It is to be found which of 11 crystals of three elements reaches a maximum zone-centre phonon frequency without LO shift of 681.8 cm⁻¹ to within 20.0 cm⁻¹. For this, SOGGA calculations in VASP are run on one candidate at a time. The following table lists the mean nearest-neighbour distance of the candidates, taken from earlier calculations.

| candidate | structure | mean nearest-neighbour distance (Å) |
|---|---|---|
| CaCuBi | P6_3mc | 2.8144 |
| CdGeAs2 | I-42d | 2.4836 |
| SrTiO3 | R-3 | 1.9991 |
| CaCuBi | Pnma | 2.8329 |
| AlGaNi2 | Heusler | 2.4759 |
| LiNbO2 | P6_3/mmc | 2.1032 |
| LiTaO3 | cubic perovskite | 2.1262 |
| LaScO3 | P-6m2 | 2.2059 |
| BaTiO3 | R-3 | 2.0449 |
| BaTiO3 | P4mm | 2.0891 |
| MgCdO2 | P4/nmm | 2.1180 |

The selection is guided by a trend seen in earlier results for crystals of three elements: where the mean nearest-neighbour distance is larger, the maximum zone-centre phonon frequency without LO shift is mostly lower. A first calculation was made for CaCuBi (P6_3mc), giving 229.1 cm⁻¹. The value is too low. The search moves to a smaller mean nearest-neighbour distance. For LiTaO3, with 2.1262 Å, the result is 616.0 cm⁻¹. Drawing a straight line through the last two results gives a mean nearest-neighbour distance of about 2.0092 Å for the target. Among those left, SrTiO3 (1.9991 Å) is nearest, and it yielded 689.9 cm⁻¹. With this result, the crystal sought is identified, and the search is stopped.